We search among 11 crystals that contain chlorine for one with a band gap of 5.9 eV. A difference of 0.2 eV is allowed. Each candidate is calculated in turn with HSE06@PBE in GPAW. We did not relax the structures again. They had been relaxed with r2SCAN+D3(BJ) before.

The table gives the known mean atomic mass of each candidate.

```
candidate	structure	mean atomic mass (u)
Bi2BrClO2	P4mm	94.22
HfSnCl8	P2	58.08
AlCl3	C2/m	33.33
Bi4S4ICl3	Pm	99.78
K2CdCl2F2	P4/mmm	42.79
BeCl2	Ibam	26.64
Cd2I3Cl	R-3m	106.83
TeH3CCl3	P2_1/c	31.12
NbCl3O	P-42_1m	43.05
Be2BrCl3	Cm	34.05
ZrCl4	P2/c	46.60
```

The mean atomic mass helps us here. In earlier results for crystals that contain chlorine, crystals with a higher mean atomic mass mostly had a smaller band gap. Our first choice is Be2BrCl3. The calculated band gap is 7.3 eV. This is too high. So we pick a crystal with a higher mean atomic mass: HfSnCl8, with 58.08 u. It gives 3.8 eV. Linear estimate puts the mean atomic mass at about 43.66 u, so NbCl3O (43.05 u) is next. It gives 4.5 eV. The result is too low. A crystal with a lower mean atomic mass should help. We choose K2CdCl2F2, at 42.79 u, and get 4.9 eV. The search is over, and it found nothing. By the results and the search rule, the mean atomic mass of the wanted crystal should be between 34.05 u and 42.79 u. No untried candidate has a value there. The best result was that of K2CdCl2F2, which gave 4.9 eV.